Share of In replaced by Lu required for a given mean nearest-neighbour distance of GaIn3O6 (R3)

The aim is to find the share of In replaced by Lu at which GaIn3O6 (R3) has a mean nearest-neighbour distance of 2.052 Å, within 0.001 Å. The mean nearest-neighbour distance is calculated with PBEsol in VASP 6.6.1. The available settings are restricted to 0, 33.3, 66.7 and 100 %.

At 100 %, the first calculation yields 2.067 Å. The first run used the outermost setting and gave a value that is too high. Only settings on one side remain, so the next run uses 66.7 %. It gives 2.059 Å. A straight line through the last two runs reaches the target at about 38 %. The nearest available setting is 33.3 %, which gives 2.052 Å. With this result inside the tolerance of the target, the search is complete.